### A target density of states near the Fermi level among films with (010) faces

The target is a density of states near the Fermi level of 1.3 states/eV per atom, within 0.1 states/eV per atom, and the candidates are 12 films with (010) faces. Calculations with PBE in CP2K 2026.2 are run for one of them at a time. Earlier calculations give the mean nearest-neighbour distance of each candidate, as listed below.

| candidate | crystal structure | film | mean nearest-neighbour distance (Å) |
|---|---|---|---|
| W2Si3Ge(010) | Amm2 | 4.6 Å | 2.58 |
| WP2(010) | Cmc2_1 | 16.6 Å | 2.29 |
| TiMo(010) | Cmmm | 7.0 Å | 2.68 |
| LiBC5(010) | Amm2 | 3.8 Å | 1.46 |
| TiIrSi2(010) | P2_1/m | 8.0 Å | 2.43 |
| NiSi(010) | Pmmn | 9.9 Å | 2.32 |
| ZrPtSi2(010) | Pmn2_1 | 11.5 Å | 2.52 |
| TiIrO4(010) | Cmmm | 9.7 Å | 1.94 |
| TiVS2(010) | – | 12 Å, Ti at the surface | 2.34 |
| ZrTiNb2N4(010) | C2/m | 4.7 Å | 2.06 |
| PdTeSe(010) | C2/m | 4.0 Å | 2.53 |
| NbMo5(010) | Cmmm | 4.5 Å | 2.57 |

Among films with (010) faces, a larger mean nearest-neighbour distance has mostly gone with a higher density of states near the Fermi level in earlier results. We use this to decide which candidate to try.

For LiBC5(010), the first candidate, the density of states near the Fermi level is 0.2 states/eV per atom.

We are below the target, so we move to a larger mean nearest-neighbour distance and take W2Si3Ge(010) (2.58 Å). The result is 0.8 states/eV per atom.

The result falls short of the target. Next comes TiMo(010), with a larger mean nearest-neighbour distance of 2.68 Å, and it gives 1.3 states/eV per atom.

This is the crystal we were looking for, and the search ends here.